The task is to find, among 10 crystals of four elements, one with a band gap of 0.27 eV within 0.04 eV. The band gap is calculated with HSE06 in PySCF, candidate by candidate. All calculations use structures relaxed with PBEsol.

The mean atomic mass of each candidate is already known:

```
candidate            mean atomic mass (u)
Ga4Sb2AsP (P3m1)                    78.54
AlIn3SbP3 (R3m)                     73.27
AlBSbP (I2_12_12_1)                 47.63
ScGaInN3 (P3m1)                     45.25
In4Sb2AsP (P3m1)                   101.09
B4Sb2AsP (P3m1)                     49.08
Al4Sb2AsP (P3m1)                    57.17
CdGe2SnN4 (Cm)                      54.05
GaInSbP (P3m1)                      84.32
GaInSbAs (P3m1)                     95.31
```

In earlier results for crystals of four elements, the band gap is mostly smaller where the mean atomic mass is higher. This is used to pick candidates.

Starting with B4Sb2AsP, we obtain a band gap of 0.93 eV. Since the value is too high, we pick AlIn3SbP3, whose mean atomic mass is higher at 73.27 u. The result is 0.95 eV. Contrary to the rule of thumb, AlIn3SbP3 moved the result away from the target. Mean atomic mass alone does not decide it, and we go on. Since the value is too high, we pick GaInSbAs, whose mean atomic mass is higher at 95.31 u. The result is 0.26 eV. The target of 0.27 eV is met, and the search ends with this crystal.